One at a time, 10 crystals of space group I-42d are calculated with mBEEF in VASP until one shows a lattice parameter a of 6.334 Å, within 0.040 Å.

Each candidate's mean atomic mass is known beforehand and appears in the table below.

| candidate | mean atomic mass (u) |
|---|---|
| CdSiAs2 | 72.58 |
| ZnGeP2 | 49.99 |
| CdSiSb2 | 96.00 |
| ZnSiP2 | 38.85 |
| Ga2GeS | 61.03 |
| SiSnAs2 | 74.16 |
| MgZnS2 | 38.45 |
| ZnBeS2 | 34.63 |
| GaAlP2 | 39.66 |
| MgSiAs2 | 50.56 |

Among crystals of space group I-42d, a higher mean atomic mass has mostly gone with a larger lattice parameter a in earlier results, and this guides the search. First comes CdSiAs2, with a lattice parameter a of 5.909 Å. Since the result is too low, the next candidate has a higher mean atomic mass. This is CdSiSb2, at 96.00 u, and it gives 6.310 Å. The crystal thus meets the target within the tolerance, and the search ended.